# The maximum zone-centre phonon frequency without LO shift of crystals of space group I-42d and the search for a target value

Which of 15 crystals of space group I-42d has a maximum zone-centre phonon frequency without LO shift of 274.2 cm⁻¹, within 30.0 cm⁻¹? To answer this, candidates are calculated one after another with PBEsol in Quantum ESPRESSO. The following table gives the known mean atomic mass of each candidate.

| candidate | mean atomic mass (u) |
|---|---|
| BeGeN2 | 27.4 |
| Al2CS | 24.5 |
| LiAlS2 | 24.5 |
| KGaSe2 | 66.7 |
| MgGeN2 | 31.2 |
| MgTiN2 | 25.0 |
| LiBO2 | 12.4 |
| TlAgSe2 | 117.5 |
| Cd2GeO4 | 51.6 |
| CdCN2 | 38.1 |
| BeSiN2 | 16.3 |
| CuGeP2 | 49.5 |
| TiCdN2 | 47.1 |
| AgPN2 | 41.7 |
| Be2TeSe | 56.1 |

The choice was guided by earlier results for crystals of space group I-42d, among which those with a higher mean atomic mass mostly have a lower maximum zone-centre phonon frequency without LO shift. We start with CuGeP2, which gives a maximum zone-centre phonon frequency without LO shift of 359.1 cm⁻¹. Because this is too high, we move to a higher mean atomic mass and calculate Be2TeSe, whose mean atomic mass is 56.1 u. This gives 575.2 cm⁻¹. Contrary to the rule of thumb, the result for Be2TeSe is further from the target. This means the mean atomic mass is not all that counts, and another candidate is needed. Since the value is too high, the next candidate is KGaSe2, with a higher mean atomic mass of 66.7 u. Its result is 254.6 cm⁻¹. The result matches the target of 274.2 cm⁻¹ within the tolerance, so this crystal is the one sought.